We search for the strain along [100] under uniaxial stress that brings the volume per atom of GaInAs2 (Cm) to 26.516 Å³ within 0.020 Å³, using MACE-MPA-0 in MACE. We can run calculations only at -2.4, -1.2, 0, +1.2 and +2.4 %.

Starting at 0 %, the result is 26.774 Å³. The current result is too high, and stretching a crystal usually gives it more volume. The search therefore tries -2.4 % next and obtains 26.529 Å³. This is close enough to 26.516 Å³ to meet the tolerance, so no further runs follow.